The task is to identify which of 12 crystals that contain caesium has a Debye temperature of 318 K, within 6 K. The Debye temperature is calculated with PET-OMat-S in UPET, one candidate at a time.

The volume per atom of each candidate is known from earlier calculations and is listed below.

| candidate | structure | volume per atom (Å³) |
|---|---|---|
| Cs2ZrFe3F12 | R-3m | 18.46 |
| CsMnF3 | cubic perovskite | 17.00 |
| Cs3La2LuS6 | C2/m | 31.41 |
| Cs2MgPbBr6 | P4/mmm | 38.28 |
| CsPbI3 | cubic perovskite | 52.31 |
| Cs2ZrPCl | P-6m2 | 40.59 |
| CsBiP2Se6 | P2_1 | 32.17 |
| Cs5AgSe3 | P-62m | 48.10 |
| CsPbBr3 | cubic perovskite | 43.33 |
| CsPbCl3 | cubic perovskite | 37.71 |
| Cs4Sb3As3 | Cm | 46.79 |
| CsRbSn4Br5Cl5 | P1 | 35.23 |

Since earlier results for crystals that contain caesium show a lower Debye temperature mostly where the volume per atom is larger, the candidates are chosen with this in view.

1. The search begins with CsPbI3, which gives 106 K.
2. The value is below the target. A smaller volume per atom is therefore sought, and Cs2ZrFe3F12 (18.46 Å³) is calculated next, giving 258 K.
3. As the result falls short of the target, the next candidate should have a smaller volume per atom. CsMnF3, at 17.00 Å³, is chosen and yields 317 K.

It is thus the crystal that was sought, and the search ends here.